There are 12 candidates, all crystals of two elements. The goal is a volume per atom of 14.7 Å³, with a tolerance of 1.0 Å³. Calculations use AM05 in VASP, one crystal at a time.

Each candidate's mean atomic mass is listed below. No calculation is needed for it.

```
candidate             mean atomic mass (u)
RhO2 (fluorite)                         45
PbSe (rock salt)                       143
CdTe (zinc blende)                     120
CuPt (P4/nmm)                          129
KI (rock salt)                          83
TaP (I4_1md)                           106
FeO (rock salt)                         36
CO2 (I-42d)                             15
BaO2 (I4/mmm)                           56
NaCl (rock salt)                        29
ScGe (Cmcm)                             59
In2Au (antifluorite)                   142
```

Earlier results cover crystals of two elements. In these, the volume per atom is mostly larger where the mean atomic mass is higher. The search uses this as a guide.

The search starts with In2Au. The result is 23.5 Å³. That is too high. The next candidate has a lower mean atomic mass: TaP, at 106 u. It gives 15.4 Å³. The result matches 14.7 Å³. This crystal is the answer.